Which strain along a shortest lattice vector under uniaxial stress brings BN (single layer) to the wanted minimum direct gap

I searched for the strain along a shortest lattice vector under uniaxial stress at which the minimum direct gap of BN (single layer) is 4.73 eV, give or take 0.01 eV, using PBE in VASP 6.6.1. Keep in mind that the calculations can only be done at -2.4, -1.2, 0, +1.2 and +2.4 %.

First I tried 0 % and got 4.66 eV. Too low, but with only one run I couldn't tell which way to move. A second run at -1.2 % gave 4.70 eV. Drawing a straight line through the last two results puts the target near -2.1 %, so I went to the closest setting, -2.4 %, and got 4.73 eV. Since that falls inside the tolerance, no further runs were needed. In total it took three runs.